At what strain along [100] under uniaxial stress does the minimum direct gap of Ba2SrHf4PbO12 (I4/mmm) reach 4.361 eV, within 0.008 eV? We answer this with r2SCAN calculations in VASP. Pick from -2.4, -1.6, -0.8 and 0 %. Those are the only settings we can run.

Our first setting is 0 %. It gives 4.380 eV.

Since the first setting was at the end of the list and gave a value that is too high, the remaining settings all lie on one side. We take −0.8 %. The result is 4.340 eV. So no setting hits the target. The target, 4.361 eV, falls between the results for −0.8 % and 0 %, two neighbouring settings, but both miss by more than the tolerance. The best we have is 0 %, which gives 4.380 eV. A straight line between the two results would reach the target near −0.38 %.